# Setting the biaxial strain in the (001) plane for a given volume per atom of PdSb2 (C2/c)

Sought is the biaxial strain in the (001) plane at which PdSb2 (C2/c) has a volume per atom of 25.394 Å³ (within 0.050 Å³). Calculations with r2SCAN in VASP 6.6.1 are used for this. Runs may be carried out at -3.6, -2.4, -1.2 and 0 %, and at no other settings.

At 0 %, a value of 26.006 Å³ is found in the first run. It is known that stretching a crystal usually gives it more volume. With the current value too high, the search was therefore moved to -2.4 %, which gave 25.378 Å³. The result lies close enough to the target, and no further runs are needed. In total, two runs were made.